### Picking one of the crystals of space group P4/nmm that contain lead by its shear modulus

Out of 8 crystals of space group P4/nmm that contain lead, which has a shear modulus of 13.21 GPa, within 0.50 GPa? I computed candidates one after another with PBEsol in VASP 6.6.1. Each candidate's volume per atom, from earlier calculations:

```
candidate	volume per atom (Å³)
AgPb	23.2
PbIF	26.1
LaAgPb2	26.7
ZrCuPb2	21.2
NaPbSb	33.0
PbClF	19.8
PbHCl	18.5
PbBrF	21.6
```

The choice uses a trend from earlier results for crystals of space group P4/nmm that contain lead: where the volume per atom is larger, the shear modulus is mostly lower. First candidate PbClF, result 21.28 GPa. Above the target. A larger volume per atom is tried with AgPb (23.2 Å³), which gives 13.46 GPa. This crystal fits, so the search stops.